What pressure puts the volume per atom of Au2Bi (cubic Laves) at 22.388 Å³? Within 0.020 Å³ is good enough. We try settings one by one with rVV10 in Quantum ESPRESSO 7.5. Runs are possible at 0, 0.5, 1 and 1.5 GPa. That's the full list.

We start at 0 GPa. That gives 22.513 Å³.

Right now we are too high. Here is the physics: pressure lowers the volume per atom. That points to 0.5 GPa. The result is 22.396 Å³. That is within the tolerance. We stop here.